The question here is which strain along [110] under uniaxial stress gives ScInN2 (P4/mmm) a density of 6.33 g/cm³, within 0.01 g/cm³. I calculated it with PBE in GPAW. The only settings available for runs are 0, +1.2, +2.4 and +3.6 %.

At 0 % the result is 6.37 g/cm³.

The result so far is too high. Since stretching a crystal usually lowers its density, I moved to +1.2 %, which gives 6.33 g/cm³.

That is close enough to 6.33 g/cm³, so I ended the search here.